Target: density of 4.99 g/cm³, tolerance 0.30 g/cm³. Candidates: 13 crystals that contain vanadium. Method: r2SCAN. Program: the unnamed code. Calculations are made one candidate at a time.

The following table gives the mean atomic mass of every candidate, which is available in advance.

| candidate | structure | mean atomic mass (u) |
|---|---|---|
| VWN2 | P-6m2 | 65.7 |
| Nb2V2WMo | C2/m | 94.6 |
| ZrTiVN3 | Imm2 | 38.7 |
| VMoC2 | R3m | 42.7 |
| Li2V2MnFeO8 | C2/m | 25.3 |
| Ta3V2N5 | P-6m2 | 71.5 |
| MgVPO6 | Cm | 22.5 |
| ErVC2 | R-3m | 60.6 |
| NbVS4 | Pmma | 45.3 |
| V2CoRuGe2 | Pmn2_1 | 67.9 |
| V3MoO8 | C2/m | 31.4 |
| ZrTaV4 | I2_12_12_1 | 79.3 |
| V7Mn | I4/mmm | 51.4 |

The choice is guided by earlier results for crystals that contain vanadium: in these, the density is mostly higher where the mean atomic mass is higher. The search begins with MgVPO6, which gives 3.17 g/cm³. Since the value falls short of the target, the search moves to a higher mean atomic mass. ZrTiVN3, at 38.7 u, gives 6.32 g/cm³. The two most recent results, on a straight line, reach the target at a mean atomic mass of approximately 31.9 u. Calculated next: V3MoO8 (31.4 u), with 5.11 g/cm³. The result agrees with the target of 4.99 g/cm³ within the tolerance. This crystal is therefore the one sought, found after three runs.